### Among crystals that contain phosphorus, a crystal with the right shear modulus

Calculations with rev-vdW-DF2 in VASP, one candidate at a time, are used to find which of 13 crystals that contain phosphorus has a shear modulus of 45 GPa, allowing 1 GPa.

The table below gathers the volume per atom of each candidate, taken from earlier calculations.

```
candidate       volume per atom (Å³)
AsP (R3m)                      19.29
AlP (P-6m2)                    20.75
AlGePS (P3m1)                  22.02
GaBP2 (P-6m2)                  20.44
B3PN2 (Cm)                      9.65
BP (R3m)                       15.94
SbP5 (Cm)                      20.96
BiP5 (Cm)                      21.22
AsP5 (Cm)                      20.04
Ag2PbPI (P3m1)                 26.56
GaP (P6_3/mmc)                 24.72
AlSnPS (P3m1)                  24.39
As3P (R-3m)                    20.87
```

Earlier results for crystals that contain phosphorus offer a useful guide: among them, a larger volume per atom mostly goes with a lower shear modulus. That pattern shapes the choice of which candidate to try. To start with, As3P is calculated and gives 34 GPa. Since the value is below the target, the search moves to a crystal with a smaller volume per atom, namely AsP5 (20.04 Å³), which gives 26 GPa. Against expectation, AsP5 takes the value away from the target. The volume per atom alone cannot decide the matter, and the search goes on. Being too low, the result points towards a smaller volume per atom, so BP is tried next. Its volume per atom is 15.94 Å³, and it yields 48 GPa. Since the value is above the target, the search moves to a crystal with a larger volume per atom, namely AsP (19.29 Å³), which gives 45 GPa. The result sits close enough to the target to settle the matter, and the search ends with this crystal after four runs.